The question here is at which pressure the density of LaAlO3 (cubic perovskite) reaches 6.58 g/cm³, within 0.02 g/cm³. We answer it with WC calculations in GPAW 26.7.0. The available settings are 0, 3, 6, 9 and 12 GPa, and no others can be run.

At 12 GPa, the first calculation gives 6.92 g/cm³. The value so far is too high. Since pressure raises the density, the next setting to try is 6 GPa, and it gives 6.75 g/cm³. The last two runs, joined by a straight line, point to about 0.0 GPa. So we take 0 GPa, the closest available setting, which gives 6.57 g/cm³. This is close enough to the target of 6.58 g/cm³, which ends the search after three runs.

For reference, this is the full list of runs, oldest first:

| pressure (GPa) | density (g/cm³) |
|---|---|
| 12 | 6.92 |
| 6 | 6.75 |
| 0 | 6.57 |